This workflow looks for the biaxial strain in the (11-20) plane that brings the band gap of GaAlN2 (P3m1) to 3.191 eV, allowing a deviation of 0.020 eV, and answers the question with r2SCAN calculations in VASP. No runs can be made between the listed settings, which are -1, 0, +1 and +2 %.

At 0 %, the starting point, the result is 3.378 eV.

This is too high, and a single run does not show which way the setting should move, so a second run follows at -1 %. It gives 3.455 eV.

From the last two points, a linear estimate places the target at roughly +2.4 %. The run at +2 %, the closest setting on offer, returns 2.993 eV.

The linear estimate from the last two runs is about +0.7 %. Taking the nearest available setting, +1 %, the calculation gives 3.191 eV.

The result is within the tolerance, so the workflow accepts it and stops the search.